Question: at which isotropic strain does Al2Au (Fm-3m) reach a volume per atom of 17.3 Å³, to within 0.1 Å³? The answer comes from PBE calculations run in the unnamed plane-wave code. Keep in mind that results exist only at -2.5, -2, -1.5, -1, 0, +0.5, +1, +1.5, +2 and +3 %.

Starting at -1 %, we get 18.0 Å³. So far the result is too high. We know that a stretched lattice has more volume per atom, so the search moves to -2.5 %. That run gives 17.2 Å³. This is close enough to the target of 17.3 Å³, and the search ends after two runs.